### The band gap of crystals that contain nitrogen and a search for a set value

Which of 9 crystals that contain nitrogen has a band gap of 4.156 eV, within 0.100 eV? The band gap is calculated with AM05 in Quantum ESPRESSO, one candidate at a time. The geometries are those obtained by relaxing each crystal with PBEsol.

For all candidates, the mean atomic mass is known in advance:

```
candidate         mean atomic mass (u)
ZrRuWN3 (P-6)                    69.69
MgSiN2 (I-42d)                   20.10
AlBN2 (P3m1)                     16.45
Si3N4 (P6_3/m)                   20.04
ScGa5N6 (Cm)                     39.80
ZnSiN2 (R3m)                     30.37
Sc5Al3N8 (Cmm2)                  26.11
YAl2GaN4 (P-42m)                 33.58
GaInN2 (P3m1)                    53.14
```

For crystals that contain nitrogen, earlier results link mean atomic mass and band gap: where the mean atomic mass is higher, the band gap is mostly smaller. This trend guides the choice. The calculation for ScGa5N6, the first candidate, gives 2.159 eV. Below the target: the next choice is Si3N4, with a lower mean atomic mass of 20.04 u, giving 4.208 eV. That meets the tolerance. The search ends here after two runs.